## Choosing the biaxial strain in the (111) plane that gives RbCl (CsCl type) a wanted minimum direct gap

At which biaxial strain in the (111) plane does the minimum direct gap of RbCl (CsCl type) come to 4.77 eV, within 0.01 eV? This is answered with calculations in Quantum ESPRESSO 7.5, using PBE. Runs can be carried out at 0, +1, +2 and +3 % and at no other settings.

The first setting tried is +3 %. The calculation gives 4.72 eV. The first run was made at a setting at one end of the range, and its value was too low, so only settings on one side remain. The next run therefore uses +1 %, which gives 4.81 eV. The last two runs define a straight line. That line meets the target at about +1.9 %. The next run is at the nearest available setting, +2 %, and gives 4.77 eV. This is within the tolerance of the target. The search stops here.